This entry tracks the search for the pressure that brings the lattice parameter a of K2Li2AsBr (R3m) to 4.98 Å, within 0.01 Å, using PBEsol calculations in the unnamed code. Keep in mind that results exist only at 0, 0.5, 1 and 2 GPa.

We start at 0 GPa, which gives 5.08 Å. The value so far is too high. Since pressure usually shortens the lattice parameters, the next setting to try is 0.5 GPa, which gives 5.02 Å. Going by a straight line through the last two runs, the target should be at about 0.83 GPa. Running at the nearest setting, 1 GPa, gives 4.98 Å. That counts as a match for the target, and the search ends here after three runs.